Using PBEsol in VASP, the formation energy was calculated for one candidate at a time, to find which of 11 crystals of space group Pn-3m reaches -0.2536 eV/atom, within 0.0200 eV/atom.

The mean atomic mass of every candidate is already known and is listed below.

| candidate | mean atomic mass (u) |
|---|---|
| Sn3P2 | 84 |
| Hg3Bi2 | 204 |
| Mg3Bi2 | 98 |
| Pd2Si3Ge | 62 |
| Rb3LiO2 | 49 |
| Zn3Sb2 | 88 |
| Mg3Sb2 | 63 |
| Sn3Sb2 | 120 |
| Hg3As2 | 150 |
| Cd3P2 | 80 |
| Hg3P2 | 133 |

For crystals of space group Pn-3m, previous calculations suggest a simple rule: where the mean atomic mass is higher, the formation energy is mostly higher. The next candidate is picked accordingly. Starting with Rb3LiO2, the calculated formation energy is -0.9214 eV/atom. The result lies below the target. We therefore moved to a higher mean atomic mass and tried Hg3P2 (133 u), which gives 0.4165 eV/atom. Drawing a straight line through the two most recent results gives a mean atomic mass of roughly 91 u. Among those left, Zn3Sb2 (88 u) is nearest, and its result is 0.1736 eV/atom. Since the value is too high, the next candidate should have a lower mean atomic mass. That is Pd2Si3Ge, at 62 u, and it yields -0.2596 eV/atom. So this is the crystal we were after, and no further candidates need checking.